Using r2SCANh in VASP 6.6.1, we calculate the band gap of 10 crystals that contain aluminium one at a time until we find one that reaches 3.223 eV within 0.200 eV. All crystal structures had first been relaxed with r2SCAN, and the calculations were then carried out on those structures.

The mean atomic mass of each candidate is known beforehand and is listed below.

```
candidate,mean atomic mass (u)
Al4PN3 (Pm),22.62
LaLuAl2O6 (P-3m1),46.38
Al3BP2N2 (P-4m2),22.71
AlIn3As3N (P3m1),76.28
AlGa4InSb6 (P3m1),95.94
Y2Al3B3N8 (Pm),25.20
ScAl2N3 (Immm),23.49
AlGaIn2Sb4 (R3m),101.67
ScAlN2 (P4/mmm),24.99
AlN (wurtzite),20.49
```

Our choice is guided by earlier results for crystals that contain aluminium, in which a higher mean atomic mass mostly went along with a smaller band gap. We start with AlIn3As3N, whose band gap comes out as 0.222 eV. As the last result is too low, we pick Al4PN3, whose mean atomic mass of 22.62 u is lower, and find 1.619 eV. To raise the result, a candidate with a lower mean atomic mass is selected: AlN (20.49 u), giving 5.646 eV. So the search comes to an end without finding the crystal. If the guiding rule holds, its mean atomic mass ought to lie between 20.49 u and 22.62 u, and the results gathered so far agree with that, but no candidate we have not yet tried has a mean atomic mass in this range. The closest value we obtained was 1.619 eV, for Al4PN3.